Exercise: at which biaxial strain in the (001) plane does the density of Ir (fcc) reach 22.67 g/cm³, within 0.08 g/cm³? We answer this with LDA calculations in VASP. Consider only -1.5, 0, +1.5 and +3 %, since runs at any other setting are not possible here.

The run at 0 % returns 22.84 g/cm³. The current result is too high. It is known that stretching a crystal usually lowers its density. The search therefore moves to +3 %, which gives 22.06 g/cm³. We next take +1.5 %, between 0 % and +3 %, whose results enclose the target. It gives 22.45 g/cm³. The search ends without a setting that meets the target 22.67 g/cm³. The results for the neighbouring settings 0 % and +1.5 % bracket it, yet both lie outside the tolerance. Setting 0 % comes closest, with 22.84 g/cm³. By linear interpolation, the target would be reached at about +0.7 %.